# Selection of a crystal by minimum direct gap from crystals that contain indium

Which of 11 crystals that contain indium has a minimum direct gap of 1.050 eV, within 0.050 eV? To answer this, PBE+D3(BJ) calculations in CP2K 2026.2 were run for one candidate at a time. Before these calculations, the structures were relaxed with PBE.

For all candidates, the mean atomic mass was known beforehand:

| candidate | structure | mean atomic mass (u) |
|---|---|---|
| AlInO3 | R3c | 38 |
| In2CdSe4 | I-42m | 94 |
| Ga3In4P7 | R3m | 63 |
| Al8GaInSb10 | Cm | 81 |
| Al8GaInAs10 | Cm | 57 |
| GaInO3 | I4/mcm | 47 |
| Al8GaInP10 | Cm | 36 |
| Al3In2As3P2 | Cm | 60 |
| Al3In2As5 | C2 | 69 |
| AlGaInAs3 | Imm2 | 73 |
| Al2InAs2P | Imm2 | 58 |

Earlier results for crystals that contain indium showed that those with a higher mean atomic mass mostly had a smaller minimum direct gap. This trend guided the choice of candidates.

For Al2InAs2P, the first candidate, the result was 1.102 eV.

The result lay above the target. The next candidate, Al3In2As3P2, had a higher mean atomic mass (60 u) and gave 1.069 eV.

This was the crystal sought, and the search for 1.050 eV ended after two runs.